The share of Ga replaced by Al at which Ga2BP3 (Pm) reaches the wanted lattice parameter c

To find the share of Ga replaced by Al at which Ga2BP3 (Pm) has a lattice parameter c of 8.8478 Å (within 0.0010 Å), I did a series of SevenNet-0+D3(BJ) runs with SevenNet. We can run at 0, 25, 50, 75 and 100 %, but not at anything in between or beyond those.

The first run, at 75 %, gave 8.8753 Å. Too high, then, though from one point there's no telling which way to go. I therefore did a second run at 50 %, which came out at 8.8742 Å.

The change was in the right direction, only too small. The next run, further on at 25 %, gave 8.8507 Å. Still short of the target, though heading the right way, so I pushed on to 0 % and got 8.8481 Å. That falls within the tolerance, so no further runs were needed.